Calculations with SevenNet-0 in SevenNet are used to search 14 crystals that contain nickel for one with a mean nearest-neighbour distance of 2.496 Å, within 0.010 Å. Only one candidate is calculated at a time. The search is guided by the mean atomic mass, which is known for each candidate and given in the table below.

<table>
<tr><th>candidate</th><th>structure</th><th>mean atomic mass (u)</th></tr>
<tr><td>Mn2FeNi9</td><td>P4/mmm</td><td>57.8</td></tr>
<tr><td>Mn3Ni2Pt3</td><td>P4mm</td><td>108.4</td></tr>
<tr><td>Ni2PdPt</td><td>I4/mmm</td><td>104.7</td></tr>
<tr><td>Ni2CuSn</td><td>Heusler</td><td>74.9</td></tr>
<tr><td>NiAgPd4Sn2</td><td>Pmmm</td><td>103.7</td></tr>
<tr><td>MnNi4Ge3</td><td>I4/mmm</td><td>63.4</td></tr>
<tr><td>Co2NiPt</td><td>Cmmm</td><td>92.9</td></tr>
<tr><td>Mn3Al6NiCu2</td><td>P2/m</td><td>42.7</td></tr>
<tr><td>Ni2PdPt</td><td>Pmmm</td><td>104.7</td></tr>
<tr><td>Co3NiSiGe</td><td>Pm</td><td>56.0</td></tr>
<tr><td>Fe8Ni3Cu</td><td>P-3m1</td><td>57.2</td></tr>
<tr><td>Y2NiSnO6</td><td>P4/mmm</td><td>45.1</td></tr>
<tr><td>CsNiF3</td><td>cubic perovskite</td><td>49.7</td></tr>
<tr><td>NiCu</td><td>P4/nmm</td><td>61.1</td></tr>
</table>

For crystals that contain nickel, earlier results indicate that the mean nearest-neighbour distance is mostly larger where the mean atomic mass is higher. This trend is used in choosing the next candidate.

The first candidate is Ni2CuSn, and its mean nearest-neighbour distance is found to be 2.583 Å. As the result is too high, NiCu is taken next, its mean atomic mass of 61.1 u being lower. The calculation gives 2.496 Å. The search is concluded here, as this crystal gives the required value.